To find a crystal among 10 films with (110) faces whose ionisation energy equals 4.949 eV within 0.070 eV, we calculated the ionisation energy candidate by candidate using PBEsol in Quantum ESPRESSO 7.5.

The candidates and their mean nearest-neighbour distance, taken from earlier calculations, are summarised in the following table.

```
candidate	crystal structure	film	mean nearest-neighbour distance (Å)
AlP(110)	zinc blende	5.8 Å	2.3409
BaTe(110)	rock salt	9.8 Å	3.3530
CaC2(110)	I4/mmm	13.5 Å	1.6879
ZrPtGe(110)	half-Heusler	4.3 Å	2.5473
Ba2MgSO6(110)	Fm-3m	5.5 Å	1.9228
GaN(110)	zinc blende	15.9 Å	1.9224
LiInO2(110)	I4_1/amd	7.7 Å	2.0306
Mg2Si(110)	antifluorite	4.5 Å	2.6768
ScPO4(110)	I4_1/amd	7.0 Å	1.6455
Si4GeC(110)	P-1	13.8 Å	2.0055
```

The choice of candidates was guided by earlier results for films with (110) faces, in which a larger mean nearest-neighbour distance mostly goes together with a lower ionisation energy.

We began with Mg2Si(110), for which the calculation yields 3.812 eV. This is below the target, so we turned to a crystal with a smaller mean nearest-neighbour distance, namely Si4GeC(110) (2.0055 Å), which gives 4.860 eV. A straight line through the last two results puts the target at a mean nearest-neighbour distance of about 1.9485 Å. Of those left, Ba2MgSO6(110) comes nearest (1.9228 Å), and it gives 4.755 eV. Contrary to the rule of thumb, the result for Ba2MgSO6(110) moved away from the target, indicating that the mean nearest-neighbour distance is not the sole factor, and the search continued with the remaining candidates. As the value lies below the target, the search continued with CaC2(110), which has a smaller mean nearest-neighbour distance of 1.6879 Å and gives 4.915 eV. This crystal is therefore the one sought, and the search ended after four runs.